The task is to find which of 9 crystals that contain antimony has an effective hole mass of 0.11 mₑ, within 0.01 mₑ. The effective hole mass is calculated for one candidate at a time with r2SCAN+D3(BJ) in VASP 6.6.1. All calculations start from geometries relaxed with r2SCAN.

The band gap of each candidate is known from earlier calculations and is listed below.

```
candidate          band gap (eV)
AlGa5Sb2As4 (P1)             0.7
Al5Sb3As2 (R3m)              0.8
Al7Sb2P5 (R3m)               0.4
Al3Ga3Sb2As4 (Cm)            1.1
AlGaInSbAs2 (C2)             0.5
Al5SbAs3P (Cm)               1.1
Al4Ga2Sb5As (Cm)             0.8
In3SbP2 (I-4m2)              0.3
Al4SbAs2P (P3m1)             0.9
```

Among crystals that contain antimony, a larger band gap has in earlier results mostly gone with a larger effective hole mass, and the selection is made accordingly. The search began with Al4Ga2Sb5As. Its effective hole mass came out as 0.17 mₑ. The value lies above the target. The next calculation was for AlGa5Sb2As4, which has a smaller band gap (0.7 eV), and the result was 0.11 mₑ. The result matches the target of 0.11 mₑ, so this is the crystal that was looked for. The search took two runs.